## Screening hafnium vacancies for a target defect formation energy

The question is which of 9 hafnium vacancies has a defect formation energy of 18.6 eV, within 0.5 eV. I answer it by calculating the candidates one after another with LDA in the unnamed plane-wave code.

Earlier calculations already provide the maximum shift of a host atom of each candidate. I list these values here.

| candidate | crystal structure | defect | max. shift of a host atom (Å) |
|---|---|---|---|
| Hf3Ni2Si3 | Cmcm | Hf vacancy (16-fold site), cell of 47 atoms | 0.1 |
| ZrHfO4 | P-4m2 | Hf vacancy, +2.4% biaxial strain in the (001) plane, cell of 47 atoms | 0.3 |
| Hf5NbC6 | P-3m1 | Hf vacancy (site 3 of 3), cell of 47 atoms | 0.1 |
| Zr2HfTiO8 | I-4 | Hf vacancy, cell of 47 atoms | 0.2 |
| CaHfNi2C2 | P-4m2 | Hf vacancy, cell of 23 atoms | 0.1 |
| Hf3TaNb2N6 | P3m1 | Hf vacancy (site 3 of 3), cell of 47 atoms | 0.1 |
| Hf2SiSnO8 | I-4m2 | Hf vacancy (8-fold site), cell of 23 atoms | 0.4 |
| HfTa2C3 | Immm | Hf vacancy, cell of 29 atoms | 0.1 |
| Hf4CN2 | I4/mmm | Hf vacancy (5-fold site), cell of 34 atoms | 0.1 |

Earlier results for hafnium vacancies show that those with a larger maximum shift of a host atom mostly have a higher defect formation energy, and I used this to guide my choice.

First I calculated the Hf vacancy in Hf4CN2, and the defect formation energy is 4.7 eV. Since the result is too low, I moved to the Hf vacancy in ZrHfO4, whose maximum shift of a host atom is larger at 0.3 Å. The result is 16.9 eV. The value is below the target. I therefore chose the Hf vacancy in Hf2SiSnO8, with its larger maximum shift of a host atom of 0.4 Å, and got 18.7 eV. I therefore ended the search here, since this is the crystal I set out to find.